We want the pressure at which CaS (rock salt) has an electronic permittivity of 5.58. A deviation of up to 0.01 is acceptable. The calculations use LDA in VASP. The allowed settings are 0, 1, 2 and 4 GPa, and no others.

Step 1: run at 0 GPa. The value is 5.40. A first result below the target at the outermost setting leaves only one direction open. The search therefore turns to 1 GPa and finds 5.44. From the last two points, a straight line predicts the target at roughly 4.5 GPa. We choose 4 GPa, which is closest. The result is 5.58. The tolerance is met. The search took three runs.